Our aim is to tune the pressure until the lattice parameter a of SrSnS3 (R3m) equals 4.054 Å within 0.003 Å, with every step computed using PET-OMat-S in UPET. The settings available for the runs are limited to 0, 1, 2 and 3 GPa.

We begin at 0 GPa, where the calculation yields 4.094 Å. The result up to this point is too high. It is known that pressure usually shortens the lattice parameters, so the setting has to be shifted accordingly, and with 1 GPa the calculation gives 4.074 Å.

If the last two results are joined by a straight line, the target falls at about 2.0 GPa. The closest setting on offer is 2 GPa, which gives 4.054 Å. Since this is within the tolerance, no further runs are needed, and the search ends after three runs.